# Adjusting biaxial strain in the (001) plane to reach a chosen density of states near the Fermi level for HfVSiGe (Pmm2)

We want the biaxial strain in the (001) plane that brings the density of states near the Fermi level of HfVSiGe (Pmm2) to 0.71 states/eV per atom, give or take 0.01 states/eV per atom. Calculations with PBE, run in SIESTA 5.4.2, are used to find it. For reference, the available settings are 0, +1.2, +2.4 and +3.6 %, and no others.

At +1.2 % the calculation returns 0.61 states/eV per atom.
The value is below the target. With only one point the direction is unknown, so we try +2.4 %, which gives 0.54 states/eV per atom.
A straight line through the last two runs reaches the target at about -0.5 %. The nearest setting available is 0 %, which gives 0.71 states/eV per atom.
That is within the tolerance of the target, so the search stops here after three runs.